Finding a crystal with a given effective electron mass among crystals of space group R3m

We have 12 crystals of space group R3m. We want one with an effective electron mass of 0.09 mₑ, give or take 0.01 mₑ. Each candidate is calculated separately with rSCAN in VASP. Keep in mind how the structures were prepared. They were relaxed earlier with PBE. The next table shows one known value per candidate. It is the minimum direct gap, taken from earlier calculations.

| candidate | minimum direct gap (eV) |
|---|---|
| MgPbSeS | 1.6 |
| BaPbSeS | 2.0 |
| InBN2 | 1.0 |
| YSc2In2N5 | 1.6 |
| B2PN | 1.5 |
| Si4GePbN8 | 1.4 |
| AlGaSbAs | 0.6 |
| Cd7SeS6 | 1.1 |
| ScBN2 | 3.0 |
| SnC | 0.9 |
| Al2SbAs | 0.8 |
| Al5As2P3 | 2.7 |

Earlier work on crystals of space group R3m gives us a hint. If the minimum direct gap is larger, the effective electron mass is mostly larger as well. We follow this hint when choosing.

The search starts at Si4GePbN8. There the effective electron mass is 0.33 mₑ.

The value lies above the target. The next candidate should have a smaller minimum direct gap. SnC has 0.9 eV, and it gives 0.08 mₑ.

That is a match. The crystal meets the target of 0.09 mₑ, and the search ends after two runs.